Our question concerns In2Ag3Au (P-6m2): what pressure brings its lattice parameter c to 5.7311 Å, give or take 0.0080 Å? To find out, we run PET-OMAD-S calculations in UPET. You are limited to the settings 0, 2, 4 and 8 GPa, and no runs can be made at values in between.

We begin with a run at 0 GPa, which gives 5.7839 Å. Our current result is too high, and we know that pressure usually shortens the lattice parameters. This tells us which side of the range to search, and the next run, with 4 GPa, gives 5.6922 Å. The linear estimate based on the last two runs is about 2.3 GPa. Since 2 GPa is the nearest setting we have, we run there and find 5.7349 Å. Since the value now falls within the tolerance, no further runs are needed, and the search finishes after three runs.